Finding a wanted substitution energy among silver-doped crystals

This section searches 8 silver-doped crystals for a crystal with a substitution energy of 12.323 eV, allowing a deviation of 0.200 eV. Calculations with rVV10 in the unnamed code are carried out for one candidate after another.

From earlier calculations, the distance to the site's neighbours is known for every candidate. The values are shown below.

```
candidate  crystal structure                      defect  mean distance to neighbours (Å)
GeSb2Te4                 R3m  Ag-doped, cell of 28 atoms                            3.070
MoO3                  P2_1/m  Ag-doped, cell of 32 atoms                            2.059
GeBi2Te4                R-3m  Ag-doped, cell of 28 atoms                            3.087
SnS2                  P6_3mc  Ag-doped, cell of 24 atoms                            2.582
ZrS2               CdI2 type  Ag-doped, cell of 27 atoms                            2.625
CoH2O2                  C2/m  Ag-doped, cell of 30 atoms                            2.457
CuSiO3                  Pmma  Ag-doped, cell of 40 atoms                            2.098
PbO                     Pbcm  Ag-doped, cell of 32 atoms                            2.263
```

In earlier results for silver-doped crystals, those with a larger distance to the site's neighbours mostly had a lower substitution energy. The search relies on this trend when choosing candidates.

For the first candidate, Ag-doped CuSiO3, the calculated substitution energy is 1.619 eV. This is too low, so the next candidate should have a smaller distance to the site's neighbours: Ag-doped MoO3, with 2.059 Å. It gives 12.361 eV. This is close enough to the target of 12.323 eV, and the search among the crystals ends here.